We look for the strain along [110] under uniaxial stress that brings the volume per atom of TiAl (P4/mmm) to 16.035 Å³, within 0.010 Å³, calculating each setting with r2SCAN in the unnamed plane-wave code. The settings available for the runs are -1, 0, +1 and +2 %, and no others.

We start at 0 % and get 16.055 Å³. The value so far is too high. Since stretching a crystal usually gives it more volume, we move to -1 %, which gives 15.998 Å³. No setting meets the tolerance. The target 16.035 Å³ falls between -1 % and 0 %, two neighbouring settings, and the closer of the two is 0 % at 16.055 Å³. Interpolating linearly between them gives about -0.4 %.